## Finding the biaxial strain in the (0001) plane that gives ScGaO3 (R32) a chosen band gap

For ScGaO3 (R32), we search for the biaxial strain in the (0001) plane that brings the band gap to 3.04 eV, allowing a deviation of 0.04 eV. All runs use LDA in CP2K. A relaxation with PBE preceded these calculations and provided the crystal structures. Only the following settings are available for runs: -2.4, -1.2, 0, +1.2 and +2.4 %.

The first run, at -2.4 %, gives 3.81 eV. The result at the extreme setting exceeds the target, which leaves settings on a single side. Of these, -1.2 % is the next to run, and it returns 3.68 eV. We moved in the right direction, but not far enough. The next run, at 0 %, gives 3.54 eV.

Still short of the target, we go on in the same direction to +1.2 %, which yields 3.33 eV. The linear estimate from the last two runs is about +2.9 %. The nearest setting we can use is +2.4 %, and it yields 3.06 eV. That is within the tolerance, and the search is complete.

The table below lists every run described above, in the order in which it was carried out.

```
strain (%)  band gap (eV)
-2.4                 3.81
-1.2                 3.68
0                    3.54
1.2                  3.33
2.4                  3.06
```